At which pressure does the minimum direct gap of NbPbNO2 (P4/mmm) reach 0.331 eV, within 0.004 eV? Calculations with r2SCAN in VASP are used to find it. The available settings are 0, 3, 6 and 12 GPa, and runs at any other setting are not possible.

Starting at 0 GPa gives 0.374 eV. Because the first run sat at the edge of the range and its value was too high, the search can only move in one direction. 3 GPa is next and yields 0.353 eV. From the last two runs, a linear estimate gives roughly 6.1 GPa. The closest setting that can be used is 6 GPa. It yields 0.331 eV. This is within the tolerance, and the search ends after three runs.